## HgS (P3_221): setting the in-plane stress by biaxial strain in the (11-20) plane

We look for the biaxial strain in the (11-20) plane that gives HgS (P3_221) an in-plane stress of 0.25 GPa, to within 0.05 GPa. Each run is an HSE06+D3 calculation in VASP. Only a limited set of settings is available. It consists of -1.5, -0.75, +0.75 and +1.5 %.

The first run, at +1.5 %, gives 0.48 GPa.

We know that more stretching needs more tensile stress. The current value is too high. This points to −0.75 % as the next setting. The result is −0.29 GPa.

A straight line through the last two runs reaches the target near +0.83 %. The closest available setting is +0.75 %. It gives 0.25 GPa.

It meets the tolerance. In total the search took three runs.